Locating a prescribed effective electron mass within crystals of four elements

Which of 12 crystals of four elements has an effective electron mass of 0.889 mₑ, within 0.040 mₑ? The effective electron mass is calculated with r2SCAN in VASP, one candidate at a time. Before these calculations, all structures had been relaxed with PBE.

From earlier calculations, the band gap is known for each candidate. The values are:

```
candidate           band gap (eV)
Ba3HfTi2O9 (Pmm2)             2.6
Na2BiSbO4 (C2)                1.5
AlGaPN (Pmc2_1)               1.1
AlIn4As2P3 (R3m)              0.7
Mg2ZrHfO6 (P4/mmm)            1.4
MgTa2SnO8 (Amm2)              2.6
Cd2Pb8Te5S5 (Cm)              1.1
Ba3GaPO7 (P6_3mc)             3.7
SiGe2SnO8 (P2)                2.5
Li2NbAsO6 (R3)                3.2
BaHfAl2O6 (P4/mmm)            2.4
Si3GePb4C8 (I-4m2)            1.0
```

The search is guided by earlier results for crystals of four elements, in which a larger band gap mostly came with a larger effective electron mass.

First, BaHfAl2O6 is calculated. Result: 0.581 mₑ. Below target, so the next candidate is Li2NbAsO6, with a larger band gap of 3.2 eV. It gives 1.099 mₑ. The result exceeds the target. Next comes Ba3HfTi2O9, whose band gap is smaller at 2.6 eV. Result: 0.892 mₑ. With this result inside the tolerance, the crystal is identified and the search is complete after three runs.